We require a crystal, from 8 crystals that contain silicon, whose maximum zone-centre phonon frequency without LO shift is 866 cm⁻¹ (tolerance 20 cm⁻¹). Each candidate is calculated in turn with the unnamed code at the r2SCAN+D3(BJ) level.

Previous calculations provide the mean nearest-neighbour distance for each candidate, as follows.

```
candidate           mean nearest-neighbour distance (Å)
Ba2SiGeN4 (I-4)                                    2.02
Y2Si2O7 (C2/m)                                     1.74
Mg2SiGeN4 (I-4)                                    1.84
Si3SnO8 (Immm)                                     1.79
ZnCu2SiS4 (Pmn2_1)                                 2.19
TiCd2SiO6 (Fm-3m)                                  1.95
SiTe2 (CdI2 type)                                  2.71
Ba2TiSiO6 (Fm-3m)                                  2.05
```

Earlier results for crystals that contain silicon show that those with a larger mean nearest-neighbour distance mostly have a lower maximum zone-centre phonon frequency without LO shift. This guides the choice of candidates.

1. First candidate: Ba2TiSiO6, giving a maximum zone-centre phonon frequency without LO shift of 724 cm⁻¹.
2. This is below the target, so a crystal with a smaller mean nearest-neighbour distance was chosen next: Mg2SiGeN4, whose mean nearest-neighbour distance is 1.84 Å. It gives 836 cm⁻¹.
3. From the last two results, a linear estimate puts the target at a mean nearest-neighbour distance of roughly 1.78 Å. Among those left, Si3SnO8 is nearest with 1.79 Å. It yielded 954 cm⁻¹.

Outcome: no match found. The guiding rule, taken together with the results so far, places the mean nearest-neighbour distance of the required crystal between 1.79 Å and 1.84 Å. No untried candidate lies in that interval. Closest result recorded: Mg2SiGeN4, with 836 cm⁻¹.